Which strain along a shortest lattice vector under uniaxial stress puts the minimum direct gap of BiIO (single layer) where we want it

To find the strain along a shortest lattice vector under uniaxial stress that brings the minimum direct gap of BiIO (single layer) to 1.79 eV (within 0.02 eV), I ran a series of LDA calculations with ABINIT 10.8.3. The choice is limited to 0, +1, +2 and +3 %, so any answer has to be one of those.

At 0 % the result is 1.98 eV. Too high on the first try, and that try was already at one end of the range. So the remaining candidates all lie on one side, and the next run uses +1 %, giving 1.88 eV. The linear estimate through the last two runs is about +1.9 %. Running the nearest setting, +2 %, gives 1.78 eV. That is within the tolerance, so the search stops here.